A minimum direct gap of 3.9 eV, to within 0.1 eV, is wanted from among 11 crystals that contain magnesium. The minimum direct gap is worked out in GPAW 26.7.0 with HSE06@PBE, one crystal at a time. The structures used here were relaxed in advance at the PBEsol level. The mean atomic mass of each candidate is already known and is listed below.

```
candidate            mean atomic mass (u)
Mg2TeS (R3m)                           52
MgZnSi2N4 (Pc)                         25
MgCdS2 (P-4m2)                         50
MgBr2 (P6_3/mmc)                       61
MgCd3S4 (Cmmm)                         61
Mg2SeS (Cm)                            40
Mg4GeSnO8 (P3m1)                       30
Cs4MgAs2Cl12 (R-3m)                    60
MgAs2O6 (P4_2/mnm)                     30
MgSeO4 (Cmcm)                          28
MgZn2Se3 (Imm2)                        65
```

In earlier results for crystals that contain magnesium, the minimum direct gap was mostly smaller where the mean atomic mass was higher. This rule, limited to crystals that contain magnesium, informs the selection. Starting with MgZnSi2N4, the result is 5.5 eV. Since the value is too high, Mg2SeS is chosen for its higher mean atomic mass of 40 u. Its result is 3.8 eV. Having found the crystal that meets the target, the search stops after two runs.